Searching for a wanted band gap across films that contain indium

Which of these 12 films that contain indium has a band gap of 1.0 eV, to within 0.1 eV? To find out, we calculate the band gap for one candidate at a time, using PBE in GPAW. Earlier calculations give us the mean nearest-neighbour distance of every candidate. These values are collected in the following table.

| candidate | crystal structure | film | mean nearest-neighbour distance (Å) |
|---|---|---|---|
| In2AsN(100) | Pmn2_1 | 5.8 Å | 2.26 |
| InAgAu3(11-20) | P3m1 | 4.6 Å | 2.81 |
| LaYSc2In2N6(110) | – | 10 Å, La at the surface | 2.24 |
| GaInSbAs(11-20) | P3m1 | 6.5 Å | 2.60 |
| AlInBAs3(11-20) | P3m1 | 7.9 Å | 2.31 |
| AlInSbP(11-20) | R3m | 4.3 Å | 2.46 |
| GaInAs2(100) | C2 | 8.4 Å | 2.53 |
| InP(110) | zinc blende | 6.3 Å | 2.56 |
| Li2LuIn(110) | Heusler | 9.6 Å | 2.91 |
| CuInS2(11-20) | P3m1 | 3.9 Å | 2.30 |
| AlInCu(110) | – | 8 Å, In at the surface | 2.52 |
| GaInBi2(001) | P4_2/nmc | 14.8 Å | 3.03 |

Earlier results for films that contain indium show that those with a larger mean nearest-neighbour distance mostly have a smaller band gap. We can use this to guide our choice among the candidates.

1. First we take Li2LuIn(110), for which the band gap is 0.0 eV.
2. Too low, so next comes AlInSbP(11-20) with a smaller mean nearest-neighbour distance of 2.46 Å, giving 1.6 eV.
3. From a straight line through the two most recent results, we aim for a mean nearest-neighbour distance of about 2.63 Å. The nearest candidate left is GaInSbAs(11-20), at 2.60 Å, and the calculation gives 0.5 eV.
4. Joining the last two results with a straight line points to a mean nearest-neighbour distance near 2.54 Å. We choose GaInAs2(100), whose mean nearest-neighbour distance of 2.53 Å is closest, and get 1.0 eV.

Because this result is within the tolerance, this crystal is the one we were looking for.